### Candidates among bismuth-doped crystals with a prescribed maximum gap near the Fermi level

Sought: a crystal among 11 bismuth-doped crystals whose maximum gap near the Fermi level is 0.54 eV, within 0.10 eV. The maximum gap near the Fermi level is obtained with PBEsol in the unnamed code, for one candidate at a time. Values of the distance to the site's neighbours from earlier calculations are given below for all candidates.

```
candidate      crystal structure                             defect  mean distance to neighbours (Å)
AlGa2In3Se3S3                  –  Bi-doped, sheet, cell of 36 atoms                             2.88
Mg2ZnCdO4                   Pmm2         Bi-doped, cell of 32 atoms                             2.39
ZrHfTi2S8                     Pm         Bi-doped, cell of 24 atoms                             2.74
Mg2InAgS4                  I-42m         Bi-doped, cell of 40 atoms                             2.74
TiSiO4                        C2         Bi-doped, cell of 36 atoms                             2.10
CdGeP2                     I-42d         Bi-doped, cell of 40 atoms                             2.66
MgZnO2                      R-3m         Bi-doped, cell of 32 atoms                             2.33
CaF2                    fluorite         Bi-doped, cell of 24 atoms                             2.49
Ba3ZrHf2O9                P4/mmm         Bi-doped, cell of 30 atoms                             2.22
Cd3Hg3Te5S                    Cm         Bi-doped, cell of 36 atoms                             2.96
InP                  zinc blende         Bi-doped, cell of 32 atoms                             2.75
```

The choice was guided by earlier results for bismuth-doped crystals, in which the maximum gap near the Fermi level is mostly smaller where the distance to the site's neighbours is larger. The calculation for the first candidate, Bi-doped Mg2ZnCdO4, yields 1.55 eV. A crystal with a larger distance to the site's neighbours is required, as the last value is too high. Bi-doped CaF2, whose distance to the site's neighbours is 2.49 Å, yields 5.47 eV. Contrary to the rule of thumb, Bi-doped CaF2 lies further from the target. The distance to the site's neighbours alone therefore does not decide the result, and the search goes on. With the result too high, Bi-doped Cd3Hg3Te5S is taken next, as its distance to the site's neighbours of 2.96 Å is larger. It gives 0.21 eV. A straight line through the last two results puts the target at a distance to the site's neighbours of about 2.93 Å. Of the remaining candidates, Bi-doped AlGa2In3Se3S3 comes closest (2.88 Å), and it gives 0.53 eV. The target 0.54 eV is thereby met, so this crystal was taken as the one looked for.